### Finding the right strain along [100] under uniaxial stress for the volume per atom of Si2Ge3SnN8 (Pm)

For Si2Ge3SnN8 (Pm), we want a volume per atom of 12.711 Å³ (within 0.005 Å³) and ask which strain along [100] under uniaxial stress gives it. Calculations with MACE-MPA-0 in MACE were used to find out. Our choice was restricted to the settings we could actually run, which were 0, +0.8, +1.6 and +2.4 %.

The first run, at 0 %, gives 12.678 Å³. So far the value is too low. We know that stretching a crystal usually gives it more volume, so the next step was +1.6 %, which gave 12.742 Å³.

From a straight line through the last two runs we expect the target at about +0.82 %. The nearest setting is +0.8 %, giving 12.712 Å³. This meets the target of 12.711 Å³ within the tolerance, which ends the search.